### Reaching a target minimum direct gap for SiO2 (P6_322) by adjusting the biaxial strain in the (0001) plane

Here is our question. At which biaxial strain in the (0001) plane does the minimum direct gap of SiO2 (P6_322) reach 6.45 eV, within 0.01 eV? We answer it with revPBE calculations in GPAW. Keep in mind how the structures were prepared. They were relaxed earlier with PBE. Only the following settings can be chosen for a run: -1.2, 0, +1.2 and +2.4 %.

Our starting point is +2.4 %. There the calculation gives 6.34 eV. A result that is too low at the outermost setting leaves only one direction open. The subsequent run therefore used +1.2 %, for which the value was 6.39 eV.

Draw a straight line through the last two runs. It reaches the target at about -0.2 %. The nearest available setting is 0 %, which gives 6.40 eV. The result got closer to the target. It still has not reached it. We go on to -1.2 % and get 6.45 eV. We have hit the target within the tolerance. The search is over.

The next table repeats each run from the steps above. The rows follow the order of the runs.

| strain (%) | minimum direct gap (eV) |
|---|---|
| 2.4 | 6.34 |
| 1.2 | 6.39 |
| 0 | 6.40 |
| -1.2 | 6.45 |